At which strain along [001] under uniaxial stress does the volume per atom of MnTeSe (P2_1/c) come to 19.73 Å³, within 0.04 Å³? Calculations with PBEsol, run in GPAW, are used to answer this. Runs can be performed at the following settings only: -2.4, -1.2, 0, +1.2 and +2.4 %.

The search begins at 0 %, which gives 19.52 Å³. The value so far is too low. Since stretching a crystal usually gives it more volume, +1.2 % was run next. It gave 19.70 Å³. With this, the target of 19.73 Å³ is matched within the tolerance. The search ends here.